### Which thickness of a film with (11-20) faces gives AlBN2 (P3m1) the band gap we want?

The task is to find the thickness of a film with (11-20) faces at which AlBN2 (P3m1) has a band gap of 2.44 eV, within 0.04 eV, using PBE+D3(BJ) calculations in CP2K. Before these calculations, the crystal structures had been relaxed with PBEsol. Here the choice is restricted: a run can be set up at 4.3, 5.7, 7.1 and 8.6 Å, but nowhere else.

At 5.7 Å, the starting point, the result is 2.30 eV.

Since the result falls short and one run cannot tell the direction, another run at 4.3 Å is made. The result is 1.84 eV.

The last step went the wrong way, so the next run is on the other side, at 7.1 Å. It gives 2.43 eV.

With that, the target of 2.44 eV is met within the tolerance after three runs.